## A target effective hole mass among crystals of three elements

We are looking for a crystal among 10 crystals of three elements whose effective hole mass is 1.4 mₑ to within 0.1 mₑ. The effective hole mass is calculated for one candidate after another, using LDA in GPAW. The structures themselves come from an earlier relaxation with PBE, not from the method used for the properties.

The table below lists the band gap for each candidate, taken from earlier calculations.

```
candidate  structure  band gap (eV)
Mg3Se2S         P3m1          2.260
B2PN            P3m1          0.331
HfSi4C5         P3m1          1.014
MgSnP2         I-42d          0.985
InPS4            I-4          2.126
TiZnO3           R-3          2.992
TaNbS5            Cm          0.510
SrMgBr4         R-3m          2.267
GaIn2P3       C222_1          0.522
AlAgTe2        I-42d          0.835
```

Earlier results for crystals of three elements show that those with a larger band gap mostly have a larger effective hole mass. We used this to guide our choice of candidates.

We begin the search with B2PN and obtain an effective hole mass of 0.3 mₑ. That lies below the target, so we move to TiZnO3, which has a larger band gap of 2.992 eV. The calculation gives 1.4 mₑ. With this result the crystal meets the requirement, and the search stops.